Target: a density of 5.538 g/cm³, within 0.010 g/cm³, for YSc2InN4 (I-4m2). Setting varied: biaxial strain in the (001) plane. Method: PBE in VASP 6.6.1. Only the settings -1, 0, +1 and +2 % can be computed.

Run one, at 0 %: 5.681 g/cm³. So far the result is too high. Because stretching a crystal usually lowers its density, the search moves to +1 %. The result there is 5.608 g/cm³. The linear estimate from the last two runs is about +2.0 %. The closest setting available is +2 %, which gives 5.534 g/cm³. This matches the target within the tolerance. The search ends here, after three runs.

Each run mentioned above appears in the table below, earliest first.

\begin{tabular}{lr}
\hline
strain (\%) & density (g/cm³) \\
\hline
0 & 5.681 \\
1 & 5.608 \\
2 & 5.534 \\
\hline
\end{tabular}